We search 13 crystals that contain indium for an elastic constant C11 of 293 GPa, allowing 10 GPa. The candidates are calculated one after another with PET-OMAD-S, using UPET 0.3.1. We begin from earlier calculations, which give the following volume per atom for the candidates.

\begin{tabular}{lr}
\hline
candidate & volume per atom (Å³) \\
\hline
GaIn3As4 (P-4m2) & 26.8 \\
HfInAu2 (Heusler) & 18.7 \\
In2Au (antifluorite) & 23.3 \\
InSbSe3 (R3m) & 24.3 \\
Cs2NaInI6 (P4/mmm) & 43.7 \\
Ta3InC (Pm-3m) & 15.8 \\
LiIn2AgTe4 (I-4) & 32.7 \\
GaIn2SbP2 (P3m1) & 26.4 \\
InBSbAs (R3m) & 22.8 \\
Sc2AlInN4 (P4/mmm) & 11.0 \\
InPt5P (P4/mmm) & 15.5 \\
InPd (CsCl type) & 17.1 \\
MgIn4CdSe8 (F-43m) & 26.0 \\
\hline
\end{tabular}

Earlier results for crystals that contain indium show that those with a larger volume per atom mostly have a lower elastic constant C11. This guides the choice.

The search starts with LiIn2AgTe4, which gives 45 GPa.

Too low. A smaller volume per atom should help, so the next candidate is InPt5P, with a volume per atom of 15.5 Å³. It gives 288 GPa.

Its value matches the target of 293 GPa within the tolerance, and the search stops after two runs.